At which biaxial strain in the (001) plane does YAl3N4 (Cmmm) have a density of 4.516 g/cm³? Tolerance 0.020 g/cm³. Runs use MACE-MPA-0+D3(BJ) in MACE. Settings are limited to -1.5, 0, +1.5 and +3 %. Other values cannot be run.

At 0 % the value is 4.739 g/cm³.

So far the value is too high. We know that stretching a crystal usually lowers its density. That points to +3 %, which gives 4.524 g/cm³.

The result is within the tolerance. The search is finished after two runs.